Task: find the strain along [100] under uniaxial stress at which the transverse strain of Hf2TiTaSi4 (Pmmm) reaches -0.418 %, within 0.040 %. Calculations with r2SCAN in VASP answer this. The available settings are limited to -1.5, -0.75, +0.75 and +1.5 %. No other values can be run.

The search begins at +0.75 %, with a result of -0.217 %. The value is too high. Since a crystal that is stretched in one direction usually shrinks across it, the next run uses +1.5 %, which gives -0.429 %. This is close enough to -0.418 %. The search is complete. Between the runs, interpolation gives about +1.461 % for exactly -0.418 %.